Matching a desired effective electron mass within crystals of space group I4/mmm

Among 11 crystals of space group I4/mmm, we seek one with an effective electron mass of 0.33 mₑ to within 0.01 mₑ, calculating the effective electron mass with PBEsol in GPAW for one candidate at a time.

The table below gives the band gap of each candidate, taken from previous calculations.

```
candidate      band gap (eV)
Cs2SiCl2F4             5.406
RbAgO                  1.483
BaSe2                  0.931
YSc2InN4               0.596
Li2NiH4                0.390
K2Na2HCl3              3.866
Na4Li2CdBr8            3.315
BaO2                   2.039
Lu2ZnO4                0.443
BaS2                   1.121
Cs2SnPbBr4Cl2          0.765
```

In the case of crystals of space group I4/mmm, earlier work shows that a larger band gap is largely associated with a larger effective electron mass, and the search is steered accordingly.

1. K2Na2HCl3 is calculated first and gives 1.39 mₑ.
2. With the value too high, a smaller band gap is sought, and Lu2ZnO4 (0.443 eV) is selected. It returns 0.33 mₑ.

This crystal thus satisfies the target, and the search ends after two runs in total.